## Screening crystals that contain germanium for a target effective electron mass

Problem: find a crystal among 13 crystals that contain germanium with an effective electron mass of 0.525 mₑ, within 0.020 mₑ. Method: calculate the effective electron mass with PBEsol in the unnamed plane-wave code, candidate by candidate.

From earlier calculations we know the band gap of each candidate. These values are collected below.

| candidate | band gap (eV) |
|---|---|
| ScInSiGeO7 (P1) | 3.33 |
| MgZnGe2O6 (R3) | 2.96 |
| HfGeO4 (P-6m2) | 4.45 |
| Si5GeN8 (Pm) | 3.99 |
| SiGeSn2O8 (Imm2) | 1.68 |
| SiGe2SnO8 (P-1) | 1.80 |
| Ca2ZrGeO6 (Amm2) | 2.90 |
| Li4GeCO6 (C2) | 4.21 |
| Li2WGeO6 (P4/m) | 1.69 |
| SiGe3O8 (C2/m) | 2.25 |
| HfGeO4 (C2/m) | 3.44 |
| Ge2PbTe2Se (P1) | 0.54 |
| Ge2CO6 (C222) | 3.42 |

In crystals that contain germanium, as earlier results show, the effective electron mass is mostly larger where the band gap is larger. This points to which candidate to take.

We begin with ScInSiGeO7. Its effective electron mass comes out as 0.431 mₑ. To bring the value up, we pick a crystal whose band gap is larger: Si5GeN8, at 3.99 eV. The result is 0.467 mₑ. The result is below the target. We therefore turn to a crystal with a larger band gap, namely Li4GeCO6 (4.21 eV), and obtain 1.276 mₑ. Across three runs, no crystal was found that meets the requirement. The reasoning is as follows: the rule and the results gathered so far point to a band gap between 3.99 eV and 4.21 eV, but none of the candidates still untried has a value in that window. The closest result was obtained for Si5GeN8, namely 0.467 mₑ.